The question considered is which of 13 crystals of two elements reaches a mean nearest-neighbour distance of 2.504 Å, with a tolerance of 0.030 Å. The mean nearest-neighbour distance is computed candidate by candidate, with r2SCAN in the unnamed plane-wave code.

For every candidate, the mean atomic mass is available in advance, as shown here.

```
candidate  structure  mean atomic mass (u)
Ti3C2       P6_3/mmc                  33.5
MnF2        P4_2/mnm                  31.0
GeSn3           P3m1                 107.2
Zn3P2          Pn-3m                  51.6
Si7Ge             Cm                  33.7
NiCu3           R-3m                  62.3
SnC7            P3m1                  25.3
NbMo3           P2/m                  95.2
ScAg       CsCl type                  76.4
Ag5Pt3          R-3m                 140.6
NiTe2      CdI2 type                 104.6
Si3Ge           Fmm2                  39.2
Ba3Co           Cmmm                 117.7
```

For crystals of two elements, earlier results indicate that mean atomic mass and mean nearest-neighbour distance mostly rise together. Candidates with a higher mean atomic mass are therefore expected to have a larger mean nearest-neighbour distance.

1. The search starts with Zn3P2, which gives 2.445 Å.
2. This result is too low. A crystal with a higher mean atomic mass is therefore next. This is NiCu3, with a mean atomic mass of 62.3 u. It gives 2.491 Å.

The search therefore ends with this crystal, having required two runs in total.